Goal: find the thickness of a hydrogen-capped film with (111) faces at which C (diamond) has a band gap of 2.657 eV, give or take 0.020 eV. Method: PBEsol in Quantum ESPRESSO 7.5. For this check, the available settings are 4.1, 8.2, 12.3 and 16.4 Å, so the answer has to come from one of those.

At 12.3 Å the result is 2.747 eV. The value is above the target, but one run says nothing about the slope. A second run at 16.4 Å gives 2.650 eV. This one is inside the tolerance, and the search ends with two runs.